The question is which of 13 films that contain nitrogen has a band gap of 2.50 eV, within 0.09 eV. We calculate the band gap one candidate at a time with PBE in GPAW 26.7.0. From earlier calculations, the candidates have the following values of mean nearest-neighbour distance:

| candidate | crystal structure | film | mean nearest-neighbour distance (Å) |
|---|---|---|---|
| ZrMoN2(11-20) | P-6m2 | 5.5 Å | 2.10 |
| NbN(10-10) | NiAs type | 5.2 Å | 2.13 |
| BN(110) | zinc blende | 7.7 Å | 1.52 |
| MgGeN2(11-20) | P3m1 | 9.7 Å | 1.88 |
| NbNO(110) | I4_1md | 5.6 Å | 1.88 |
| TaFeN2(11-20) | P-6m2 | 5.9 Å | 1.97 |
| AlN(110) | zinc blende | 7.8 Å | 1.86 |
| HfN(001) | rock salt | 4.5 Å | 2.25 |
| Sr2NF(11-20) | – | 8 Å, F at the surface | 2.45 |
| YScInN3(110) | – | 10 Å, Y at the surface | 2.25 |
| Cs4NF(010) | C2/m | 6.8 Å | 2.70 |
| WSiN2(11-20) | P3m1 | 8.7 Å | 1.84 |
| YAlN2(11-20) | R3m | 6.8 Å | 1.96 |

Among films that contain nitrogen, those with a larger mean nearest-neighbour distance mostly have a smaller band gap, judging by earlier results. That shapes which candidate we try.

1. First up is MgGeN2(11-20), with a band gap of 0.71 eV.
2. Since the value is too low, we try BN(110), which has a smaller mean nearest-neighbour distance of 1.52 Å. Result: 2.44 eV.

This one is within tolerance: BN(110) comes out at 2.44 eV against a target of 2.50 eV, found in two runs.